### Which of the crystals that contain bromine has the wanted mean nearest-neighbour distance

We search 12 crystals that contain bromine for one with a mean nearest-neighbour distance of 2.924 Å, within 0.030 Å. Each candidate is calculated separately with SCAN in GPAW. Known values of the mean atomic mass for the candidates:

| candidate | mean atomic mass (u) |
|---|---|
| Cs2AgBiBr6 (Fm-3m) | 106.21 |
| CsTlBr2 (P-3m1) | 124.27 |
| CsPbBr3 (cubic perovskite) | 115.96 |
| CsGeBr3 (cubic perovskite) | 89.05 |
| Na4AsBr (I4/mmm) | 41.13 |
| CsSnBr3 (cubic perovskite) | 98.27 |
| CsBr (CsCl type) | 106.41 |
| CsScBr3 (cubic perovskite) | 83.52 |
| NaBr (rock salt) | 51.45 |
| Cs2LiBiBr6 (Fm-3m) | 96.12 |
| CsCdBr3 (cubic perovskite) | 97.01 |
| Cs2BrCl (P4/mmm) | 95.29 |

Earlier results for crystals that contain bromine show that a higher mean atomic mass mostly goes with a larger mean nearest-neighbour distance. This guides the choice. For CsCdBr3, the first candidate, the mean nearest-neighbour distance is 2.992 Å. Since the result is too high, the next candidate has a lower mean atomic mass: CsGeBr3, at 89.05 u, giving 3.000 Å. For CsGeBr3, the value moved away from the target. The mean atomic mass does not explain everything, so we keep searching. Since the result is too high, the next candidate has a lower mean atomic mass: CsScBr3, at 83.52 u, giving 2.939 Å. This crystal fits, and the search is done after three runs.